Finding the share of Ni replaced by Co at which NiPd (R-3m) reaches a target lattice parameter c

The question addressed here is which share of Ni replaced by Co brings the lattice parameter c of NiPd (R-3m) to 12.837 Å, to within 0.001 Å, and it is answered by a series of EAM calculations with LAMMPS 22 Jul 2025. Only the settings 0, 6.25, 12.5 and 25 % are admissible in the runs, which means that the search proceeds over these values alone.

At 25 %, the starting point of the search, the result is 12.847 Å.
The extreme setting used in the first run produced a value that was too high, which leaves only one side of the range open. The run with 6.25 % follows and gives 12.839 Å.
Fitting a straight line to the last two results suggests a setting of about 1.6 %. The run at 0 %, which is closest to this estimate, gives 12.837 Å.
The target of 12.837 Å is thus met within the tolerance, which concludes the search.